The task is to find the biaxial strain in its plane at which GaTe (single layer) has a maximum zone-centre phonon frequency without LO shift of 271.68 cm⁻¹. A result within 0.40 cm⁻¹ counts. We use PET-OMat-S+D3(BJ) in UPET 0.3.1. Runs are possible at 0, +0.8, +1.6 and +2.4 %, and at no other setting.

We begin with a run at 0 %. It returns 280.02 cm⁻¹. The first run sat at the edge of the available settings. Its result was too high, so every remaining candidate lies on one side. We try +1.6 % and get 274.56 cm⁻¹. A linear estimate from the last two runs puts the target near +2.44 %. We take the closest setting we have, +2.4 %. The result is 271.70 cm⁻¹. This is within the tolerance, and the search ends. In total we made three runs.